We want the volume per atom of TaNbO5 (Cmcm) to come to 18.8 Å³, within 0.1 Å³, by changing the pressure. Calculations with PBE in VASP show when it does. Keep in mind that runs can be done at 0, 2, 4 and 8 GPa and nowhere in between.

We start at 0 GPa and get 19.2 Å³.

The value is too high. Since pressure lowers the volume per atom, the next setting to try is 2 GPa, which gives 18.8 Å³. The result is within the tolerance, so no more runs are needed. The search took two runs.